Among 16 crystals that contain nitrogen, one is sought whose density is 5.829 g/cm³ within 0.200 g/cm³. Calculations with GFN1-xTB in tblite are run on one candidate after another. The table below gives the mean atomic mass of each candidate, which is known beforehand.

| candidate | structure | mean atomic mass (u) |
|---|---|---|
| V4CN3 | Pm-3m | 32 |
| In6As5N | P3m1 | 90 |
| ZrSi2N4 | I-42d | 29 |
| Ti2CN | P4/nmm | 30 |
| TiSi4GeN8 | Pm | 25 |
| V3WN4 | P-3m1 | 49 |
| Si2PbN4 | Cc | 46 |
| TiVN2 | Pmm2 | 32 |
| B7SbN8 | Imm2 | 19 |
| AlB5P3N3 | Amm2 | 18 |
| Si4GePbN8 | F-43m | 36 |
| B7P3N4 | R3m | 16 |
| B8PN7 | Cm | 13 |
| Ga5InSbN5 | P3m1 | 55 |
| BN | P-6m2 | 12 |
| AlIn4P4N | R3m | 62 |

Earlier results for crystals that contain nitrogen show that those with a higher mean atomic mass mostly have a higher density. We use this to choose the next candidate.

For B8PN7, the first candidate, the calculation gives 3.392 g/cm³. The result is too low. We move to Si4GePbN8, whose mean atomic mass is higher at 36 u, and get 5.901 g/cm³. This is the crystal we were looking for, so the search stops here.